Among 13 crystals that contain strontium, we seek one with an effective hole mass of 2.92 mₑ ± 0.04 mₑ, computing candidates in turn with LDA using FLEUR MaX-R8.1. The calculations use structures previously relaxed with PBEsol. The band gap of each candidate is known from earlier calculations, as listed below.

| candidate | structure | band gap (eV) |
|---|---|---|
| Ba3SrF8 | Pm-3m | 6.29 |
| BaSrTiSnO6 | Pmmm | 2.61 |
| SrO | rock salt | 3.15 |
| SrCaSn2O6 | Fm-3m | 1.47 |
| Sr2TiO4 | I4/mmm | 1.95 |
| SrSe | rock salt | 1.98 |
| SrZn2P2 | P-3m1 | 0.68 |
| Sr2PBr | R-3m | 1.35 |
| SrLaInO4 | I4mm | 2.81 |
| Sr2ZrSnO6 | P4/m | 3.25 |
| Sr2AsBr | R-3m | 1.17 |
| SrClF | P4/nmm | 5.58 |
| SrCaAsI | Pmm2 | 0.54 |

Guided by earlier results, in which crystals that contain strontium with a larger band gap mostly show a larger effective hole mass, the search proceeds accordingly.

We start with SrZn2P2, whose effective hole mass comes out as 0.20 mₑ.

The value is too low. Ba3SrF8, with a larger band gap (6.29 eV), gives 2.90 mₑ.

The search stops here: this is the crystal sought.